Search among point defects in crystals that contain indium for a given maximum gap near the Fermi level

Of 10 point defects in crystals that contain indium, one is sought whose maximum gap near the Fermi level comes to 2.07 eV, within 0.07 eV. Each candidate is calculated in turn with r2SCAN in VASP. Each candidate's distance to the site's neighbours, as found in earlier calculations, appears in the table below.

| candidate | crystal structure | defect | mean distance to neighbours (Å) |
|---|---|---|---|
| AlGaIn2Sb4 | Amm2 | Zn-doped, cell of 32 atoms | 2.6371 |
| MgAlInO4 | Imma | Hg-doped, cell of 28 atoms | 2.2500 |
| AlGa2InAs4 | Pm | Pb-doped, cell of 32 atoms | 2.7548 |
| YSc2InN4 | Pmmm | Ge-doped, cell of 32 atoms | 2.1648 |
| Cs2InAgF6 | Fm-3m | 8.33% O | 2.0476 |
| Al2GaIn2Sb5 | Cm | 25% Hg | 2.7985 |
| In2AsP | P3m1 | Zn-doped, cell of 36 atoms | 2.4417 |
| Al2InSbAs2 | P3m1 | 11.1% Se | 2.6631 |
| Al3InN4 | P-43m | Fe-doped, cell of 32 atoms | 1.9677 |
| Al2GaIn2P5 | R3m | Si-doped, cell of 30 atoms | 2.4217 |

The search is guided by a trend seen in earlier results for point defects in crystals that contain indium: where the distance to the site's neighbours is larger, the maximum gap near the Fermi level is mostly smaller.

Starting with Cs2InAgF6 with 8.33% O, the result is 1.97 eV. The result is too low. A crystal with a smaller distance to the site's neighbours follows, Fe-doped Al3InN4 at 1.9677 Å, and gives 2.11 eV. The result lies within the tolerance, so this crystal is the one sought. The search took two runs.